We are looking among 10 crystals of space group P-43m for one with an elastic constant C12 of 86 GPa, give or take 4 GPa. Each candidate is calculated separately with PET-MAD-S 1.6 in UPET.

Here is the volume per atom of each candidate, as found in earlier calculations.

```
candidate  volume per atom (Å³)
Cd4SeS3                   26.20
YGa3N4                    12.92
Hg4SeS3                   27.04
LiAlF4                    11.65
Ge5C3                     14.35
InB3N4                     8.05
Zn4SeS3                   20.36
Al3GaSb4                  29.42
Sn5C3                     20.18
Mg3ZnSe4                  25.41
```

Among crystals of space group P-43m, a larger volume per atom has mostly gone with a lower elastic constant C12 in earlier results. That guides which candidate we try.

For Al3GaSb4, the first candidate, the elastic constant C12 is 39 GPa. That is too low, so the next pick has a smaller volume per atom: Zn4SeS3, at 20.36 Å³. It gives 58 GPa. Below the target, so a smaller volume per atom is next: YGa3N4 with 12.92 Å³. Result: 131 GPa. Since that is too high, we choose Sn5C3, with a larger volume per atom of 20.18 Å³, and obtain 69 GPa. Too low. We move to a smaller volume per atom and take Ge5C3, with 14.35 Å³, which gives 83 GPa. That matches the target 86 GPa within the tolerance, so this is the crystal we wanted.